**A search over the biaxial strain in the (111) plane for the in-plane stress of Pd (fcc)**

The target is an in-plane stress of −2.469 GPa for Pd (fcc), with a tolerance of 0.500 GPa, and the setting to be varied is the biaxial strain in the (111) plane. The calculations are done with PBEsol in ABINIT 10.8.3. The calculations are possible at the settings -1.5, -0.75, +0.75 and +1.5 % and at no others.

Starting at −1.5 %, the calculation returns −5.061 GPa. So far the value is too low. Since more stretching needs more tensile stress, the next setting should lie on the side that corrects this, and −0.75 % was chosen. It gave −2.318 GPa. This is within the tolerance, and the search ends here after two runs. If the results are interpolated, the setting for exactly −2.469 GPa comes out at roughly −0.791 %.